Target: a minimum direct gap of 7.098 eV for SiO2 (rutile), within 0.010 eV. The setting to vary is the biaxial strain in the (001) plane. All runs use HSE06+D3(BJ) in the unnamed code. All structures had first been relaxed with PBE. The search is limited to -1.5, -1, -0.5 and 0 %. Runs cannot be made at any other setting.

A first calculation at -1.5 % gives 7.361 eV. The first run used the setting at one end of the range. Its value was too high. Only settings on one side remain. The next run uses -1 %. It gives 7.271 eV. The last two runs suggest, on a straight line, a setting of about -0.04 %. The nearest available one is 0 %. At 0 %, the value is 7.099 eV. That is close enough to 7.098 eV. No further runs are needed.